## Tuning the thickness of a film with (100) faces to reach a chosen electron affinity for NaAg2SbS4 (I-42m)

The exercise asked at which thickness of a film with (100) faces the electron affinity of NaAg2SbS4 (I-42m) reached 4.33 eV, within 0.03 eV. Calculations with PBE+D3(BJ) in CP2K were used to answer it. The structures used here had first been relaxed with a different method, LDA. The available settings were 6.1, 9.1, 12.1 and 15.2 Å, and no calculations were made between or beyond them.

A first run was made at 15.2 Å. It gave 4.45 eV. With the first run at the end of the available range and its result too high, every remaining candidate lay on one side. We took 9.1 Å next and obtained 4.25 eV. The target lay between the results at 9.1 Å and 15.2 Å, so the next run was made at 12.1 Å, between the two. It gave 4.35 eV. The search was finished after three runs: at 12.1 Å, the value came to 4.35 eV.